Which uniaxial strain along z yields an energy above the undeformed crystal of 2.2 meV/atom (within 0.4 meV/atom) for Ga2O3 (corundum)? We answer with LDA calculations in the unnamed plane-wave code. Only +0.75, +1.5, +2.25 and +3 % are available as settings for the runs.

We begin with +0.75 %. The result is 0.6 meV/atom. We know that the energy rises as the crystal is deformed further. With the current value too low, this points to +1.5 %, which yields 2.4 meV/atom. This matches the target 2.2 meV/atom within the tolerance, so no further run is needed. The search uses two runs.